The search described here concerns the pressure at which the volume per atom of BaTe (rock salt) attains 39.6 Å³, allowing a deviation of 0.2 Å³. It relies on calculations with PET-OMAD-S, run in UPET 0.3.1. The set of permitted settings comprises 0, 1, 2 and 3 GPa and nothing beyond these.

An initial calculation at 0 GPa yields 41.9 Å³. The result so far is too high. The relation that pressure lowers the volume per atom determines the side on which the search continues, and the calculation at 2 GPa yields 39.5 Å³. With this result the target of 39.6 Å³ is met within the tolerance, and the search is complete. The exact target of 39.6 Å³ would, according to interpolation between the runs, be attained at about 1.92 GPa.